This search aims to find the pressure at which CS2 (Pnma) attains a minimum direct gap of 5.0 eV, to within 0.1 eV, using DD-RSH-CAM calculations in the unnamed plane-wave code. Before these calculations, the structures had been relaxed with HSE06+D3. Because the runs could be performed only at 0, 0.5, 1, 1.5 and 2 GPa, the search for the wanted value is restricted to these settings.

We begin at 0 GPa, which yields 6.1 eV. With the first run at a limit of the range and its value too high, the search could move in one direction only. It turned next to 0.5 GPa, and the result was 5.6 eV. Following a linear estimate of about 1.10 GPa from the last two runs, we take the closest available setting, 1 GPa, which gives 5.3 eV. Drawing a straight line through the last two results places the target near 1.50 GPa. The run at 1.5 GPa, the nearest possible setting, gives 5.0 eV. This lies within the tolerance, so the search ends here.